The goal is a lattice parameter c of 5.165 Å for GaAlN2 (Pmn2_1), with a tolerance of 0.003 Å, and the setting we vary is the pressure. Each run is a PBE calculation in GPAW. Runs exist for 0, 2, 4 and 6 GPa. Those are the only settings we can pick from.

We start at 2 GPa and get 5.147 Å.

The current value is too low. It is known that pressure usually shortens the lattice parameters. Following that, the next setting is 0 GPa, with a result of 5.166 Å. This is close enough to the target of 5.165 Å, and we can stop.